# Which share of Pb replaced by Sn puts the lattice parameter a of PbO (single layer) where we want it

The question is at which share of Pb replaced by Sn the lattice parameter a of PbO (single layer) reaches 3.919 Å, within 0.007 Å. I answered it with PBEsol calculations in the unnamed code. The settings available are 0, 25, 50 and 75 %. No other values can be run.

The run at 50 % is the starting point, and it yields 3.866 Å. This falls short of the target. To find out which way to move, the next run is at 25 %, and it comes out at 3.916 Å. The result is within the tolerance around the target, which ends the search after two runs.